One candidate at a time, PET-MAD-S 1.6 calculations in UPET are used to find which of 10 crystals of four elements reaches a maximum zone-centre phonon frequency without LO shift of 659 cm⁻¹, to within 20 cm⁻¹.

Values of volume per atom for the candidates are known from earlier calculations and are given in the following table.

```
candidate           volume per atom (Å³)
Na3BiSbCl9 (P3m1)                  34.01
Ga5In3As4N4 (P3m1)                 18.34
Zr2HfNbSi4 (Pmmm)                  17.49
Mg3CdHgSe5 (Imm2)                  27.49
HfTaNb2N4 (P-6m2)                  10.84
GaInSbP (Pmm2)                     27.12
ZrTiTa4Si12 (P2)                   14.52
Ta5NbV2C8 (P2/m)                   10.64
Sc2Ga2InN5 (Immm)                  10.87
Cs2GaCuI6 (Fm-3m)                  37.18
```

For crystals of four elements, a larger volume per atom has mostly been found together with a lower maximum zone-centre phonon frequency without LO shift in earlier results. The next candidate was selected on this basis. First run, Cs2GaCuI6: maximum zone-centre phonon frequency without LO shift 128 cm⁻¹. This is too low, so a crystal with a smaller volume per atom is taken next: Sc2Ga2InN5, with 10.87 Å³. It gives 690 cm⁻¹. To bring the value down, ZrTiTa4Si12 is calculated (volume per atom 14.52 Å³, larger): 391 cm⁻¹. Search closed without a match. From the results so far and the rule used to guide the search, the wanted crystal is expected to have a volume per atom between 10.87 Å³ and 14.52 Å³, but none of the untried candidates falls in that range. The closest result was obtained for Sc2Ga2InN5, at 690 cm⁻¹. Runs made: three runs.